For SrNi2Ge2 (I4/mmm), the pressure is sought at which the mean nearest-neighbour distance equals 2.528 Å to within 0.003 Å. Each run uses PBE in Quantum ESPRESSO. Calculations are available only at 0, 3, 6 and 9 GPa.

At 3 GPa, the first run yields 2.545 Å.

The value so far is too high. Since pressure usually brings the atoms closer together, the next setting is 6 GPa, which gives 2.526 Å. This run is within the tolerance, and the search concludes after two runs.